Selecting from crystals of space group C2/m that contain platinum by Young's modulus

Which of 12 crystals of space group C2/m that contain platinum has a Young's modulus of 215.99 GPa, within 10.00 GPa? We calculate the Young's modulus for one candidate at a time, with MACE-MPA-0 in MACE. We already know the volume per atom of every candidate from earlier calculations. Here they are.

| candidate | volume per atom (Å³) |
|---|---|
| Ni8PtRu3 | 12.2 |
| Co3Ni8Pt | 11.4 |
| Al6PtRu5 | 13.6 |
| MnFeNi4Pt2 | 12.7 |
| HfPtSn2Se8 | 26.9 |
| Fe4NiPd2Pt | 13.4 |
| Pt4SiGe | 15.8 |
| VCrPt4 | 14.7 |
| Ti2Co3PtIr2 | 13.5 |
| Zr4ZnPt | 20.2 |
| Pd3PtSi8 | 16.2 |
| TiPtSn2Se8 | 25.9 |

Among crystals of space group C2/m that contain platinum, a larger volume per atom mostly goes with a lower Young's modulus, as earlier results show. This guides our next pick.

1. We start with Pd3PtSi8. The result is 130.96 GPa.
2. The value falls short. We choose Co3Ni8Pt, whose volume per atom of 11.4 Å³ is smaller. The calculation yields 277.17 GPa.
3. A straight line through the last two results puts the target at a volume per atom of about 13.4 Å³. Fe4NiPd2Pt comes nearest among those left, with 13.4 Å³. It gives 195.32 GPa.
4. The last two results give a linear estimate: a volume per atom of about 12.9 Å³. We take MnFeNi4Pt2, at 12.7 Å³, as the nearest remaining candidate. It gives 252.33 GPa.

Compare the remaining candidates with the range from 12.7 Å³ to 13.4 Å³. The results so far and the search rule put the wanted volume per atom inside this range. No untried candidate lies inside it. The search therefore ends without a result. Of the crystals computed, Fe4NiPd2Pt gives the closest value, 195.32 GPa.